We search 10 crystals of space group Pc for one with a minimum optical phonon frequency of 47 cm⁻¹ to within 4 cm⁻¹, running PET-OMat-S calculations in UPET 0.3.1 one candidate at a time. Earlier work has given us the bulk modulus for all candidates, shown in the following table.

| candidate | bulk modulus (GPa) |
|---|---|
| TaNbSbAs | 146.14 |
| Mg2GeSnN4 | 128.11 |
| AlGaAg2Te4 | 41.17 |
| HfTiS4 | 94.58 |
| Zn2GeSnN4 | 141.94 |
| HfWO4 | 178.91 |
| CsRbBr8 | 4.48 |
| ZrWO4 | 212.36 |
| Mg2SiGeN4 | 156.54 |
| HfWN2O2 | 226.78 |

For crystals of space group Pc, earlier results suggest a simple guide: a higher bulk modulus usually comes with a higher minimum optical phonon frequency.

1. We start with Mg2SiGeN4, whose minimum optical phonon frequency comes out as 171 cm⁻¹.
2. Since the result is above the target, we pick a crystal with a lower bulk modulus, namely CsRbBr8 (4.48 GPa). It gives 15 cm⁻¹.
3. The last two results, joined by a straight line, call for a bulk modulus of about 35.67 GPa. We take AlGaAg2Te4, the nearest remaining match at 41.17 GPa, and get 28 cm⁻¹.
4. A straight line through the last two results puts the target at a bulk modulus of about 94.79 GPa. Of the crystals left, HfTiS4 comes nearest, at 94.58 GPa, and gives 78 cm⁻¹.

This search ends without a hit. The guiding rule, together with the four runs made, suggests a bulk modulus somewhere from 41.17 GPa to 94.58 GPa, yet every candidate left to try sits outside that range. The nearest value came from AlGaAg2Te4, at 28 cm⁻¹.